Aim: among 8 crystals with the cubic perovskite structure that contain fluorine, find one with an elastic constant C11 of 87.1 GPa, within 2.0 GPa. Candidates are calculated one by one with SevenNet-l3i5 in SevenNet.

Earlier calculations give the following formation energy for the candidates.

| candidate | formation energy (eV/atom) |
|---|---|
| RbSnF3 | -2.493 |
| KPbF3 | -2.506 |
| LiMgF3 | -3.136 |
| MgAgF3 | -2.536 |
| NaMgF3 | -3.235 |
| KSnF3 | -2.466 |
| CsHgF3 | -2.040 |
| KMgF3 | -3.332 |

Among crystals with the cubic perovskite structure that contain fluorine, those with a higher formation energy have mostly had a lower elastic constant C11 in earlier results. The choice follows this trend. Run 1: KSnF3. Result 84.6 GPa. Since the value is below the target, KPbF3 follows, with its lower formation energy of -2.506 eV/atom. It gives 91.8 GPa. Since the value is above the target, RbSnF3 follows, with its higher formation energy of -2.493 eV/atom. It gives 86.2 GPa. The target was 87.1 GPa, and this crystal meets it. Search stopped after three runs.